We want the biaxial strain in the (11-20) plane at which Zn2SiSnO6 (R3) has a minimum direct gap of 2.5 eV, give or take 0.1 eV. The runs below use r2SCAN in VASP. For this one, runs can be done at 0, +1, +2 and +3 % and nowhere in between.

At +3 % the result is 2.3 eV.
The first run already used the setting at the end of the range, and the value came out too low. That leaves only the settings on one side to try, so the next run was +1 %. It gave 2.7 eV.
The linear estimate through the last two runs is about +2.0 %. Running the nearest setting, +2 %, gives 2.5 eV.
That is within the tolerance, so the search stops here.